EAM calculations in LAMMPS are run one candidate at a time to find which of 12 crystals that contain nickel has a volume per atom of 12.879 Å³, within 0.070 Å³. For every candidate, the mean atomic mass is known in advance:

| candidate | mean atomic mass (u) |
|---|---|
| CoNiPdPt (Cmmm) | 105 |
| Ni7Au (Fm-3m) | 76 |
| Co6Ni5Cu (P3m1) | 59 |
| Ni6PdPt (P4/mmm) | 82 |
| Ni3Au (Cu3Au type) | 93 |
| CoNi3Pd4 (R3m) | 83 |
| CoNiPt2 (R-3m) | 127 |
| CoNi2 (P-3m1) | 59 |
| Fe2Co2NiPt (Amm2) | 81 |
| Fe2Co2Ni7Pt (Pmm2) | 70 |
| Ni5Cu3 (R-3m) | 61 |
| CoNi2Cu (Pmm2) | 60 |

For crystals that contain nickel, earlier results indicate that the volume per atom is mostly larger where the mean atomic mass is higher, which informs the choice of candidate. The search begins with Ni7Au, which gives 11.633 Å³. CoNiPdPt follows, as its mean atomic mass of 105 u is higher and the last result was too low. The result is 12.899 Å³. With the target of 12.879 Å³ met within the tolerance, this crystal is the one that was looked for.